A volume per atom of 9.03 Å³, within 0.02 Å³, was sought for AlGaO3 (R-3) by varying the biaxial strain in the (0001) plane. All runs were performed with PBEsol+D3 in SIESTA 5.4.2. Calculations can be performed only at the following settings: -1.6, -0.8, 0, +0.8 and +1.6 %.

A first run was made at 0 % and gave 9.13 Å³. The result up to this point was too high. This, together with the fact that stretching a crystal usually gives it more volume, led to -1.6 % being calculated next, and 8.93 Å³ was obtained.

A linear estimate from the last two runs places the target near -0.80 %. The run was made at -0.8 %, the closest setting available, and gave 9.03 Å³. This result is within the tolerance, so the search was concluded.